Among 13 point defects in crystals that contain nitrogen, we look for one whose defect formation energy equals 2.34 eV to within 0.30 eV. The defect formation energy is calculated with PET-OMat-S in UPET, one candidate after another.

Before starting, we list the maximum shift of a host atom of each candidate, which is known from earlier calculations.

| candidate | crystal structure | defect | max. shift of a host atom (Å) |
|---|---|---|---|
| Al2GaInN4 | Pm | Al vacancy (site 2 of 2), cell of 31 atoms | 0.374 |
| Si5GeN8 | I-4 | Ge-on-Si antisite (site 1 of 2), cell of 28 atoms | 0.097 |
| Al6P5N | P31m | P vacancy (site 2 of 2), cell of 35 atoms | 0.505 |
| Ge3N4 | P6_3/m | N vacancy (site 2 of 2), cell of 27 atoms | 0.068 |
| Nb2CN | P-3m1 | C-on-N antisite, +2% biaxial strain in the (0001) plane, cell of 36 atoms | 0.023 |
| HfTi2CN2 | I4mm | Ti-on-Hf antisite, cell of 30 atoms | 0.035 |
| Zr2HfN3 | P-3m1 | N vacancy (next to 3 Hf and 3 Zr), cell of 23 atoms | 0.040 |
| Ge5SnN8 | Pm | Sn interstitial, cell of 29 atoms | 1.123 |
| GaIn2N3 | P3m1 | Ga interstitial, cell of 37 atoms | 1.294 |
| YScAl2N4 | P2/m | Sc-on-Al antisite (site 2 of 2), cell of 32 atoms | 0.082 |
| ZrSi5N8 | I-4 | Si vacancy (site 1 of 2), cell of 27 atoms | 0.932 |
| YScN2 | P4/mmm | Y vacancy, cell of 31 atoms | 0.119 |
| ZnSiN2 | P3m1 | N-on-Si antisite, cell of 36 atoms | 0.362 |

Earlier results for point defects in crystals that contain nitrogen show that those with a larger maximum shift of a host atom mostly have a higher defect formation energy, and this guides our choice among the candidates.

1. Our first choice is the Y vacancy in YScN2, for which we obtain 8.66 eV.
2. Since the result is too high, the C-on-N antisite in Nb2CN comes next. Its maximum shift of a host atom of 0.023 Å is smaller. The calculation gives 1.24 eV.
3. The straight line through the two most recent results reaches the target at a maximum shift of a host atom of about 0.037 Å. Choosing the nearest remaining crystal, the Ti-on-Hf antisite in HfTi2CN2 with 0.035 Å, we find 0.20 eV.
4. The result for the Ti-on-Hf antisite in HfTi2CN2 moved away from the target, against the rule of thumb, so the maximum shift of a host atom is evidently not all that counts. We nevertheless continue the search. Since the value is too low, the search turns to a larger maximum shift of a host atom, choosing the Ge-on-Si antisite in Si5GeN8 (0.097 Å). It gives 2.45 eV.

The result lies close enough to the target of 2.34 eV, and this crystal is therefore the one sought.